Dependence of the density of states near the Fermi level of HfVSiGe (Pmm2) on biaxial strain in the (001) plane

The aim was to find the biaxial strain in the (001) plane at which the density of states near the Fermi level of HfVSiGe (Pmm2) reached 0.50 states/eV per atom, within 0.01 states/eV per atom. This was determined by calculations with PBEsol in Quantum ESPRESSO 7.5. The calculations were restricted to 0, +1.2, +2.4 and +3.6 %, and no other settings were available.

The first run, at +1.2 %, gave 0.59 states/eV per atom. The result exceeded the target. With only one run, the direction of change was not yet known, so a further run was made at +3.6 %, which gave 0.50 states/eV per atom. The value was within the tolerance, so the search concluded after two runs.